For AlFe2BiO6 (R3), the volume per atom should reach 11.390 Å³, within 0.020 Å³. The strain along [0001] under uniaxial stress needed is found with PET-OMat-S in UPET. Calculations are available only at -3, -1.5, 0, +1.5 and +3 %.

The search starts at 0 %, which gives 11.440 Å³.

The value so far is too high. Since stretching a crystal usually gives it more volume, the next setting is -1.5 %, which gives 11.348 Å³. Between -1.5 % and 0 % no further setting exists, although the target of 11.390 Å³ falls between their results. Neither is close enough. -1.5 % comes closest, at 11.348 Å³, and a straight line through both results reaches the target at roughly -0.8 %.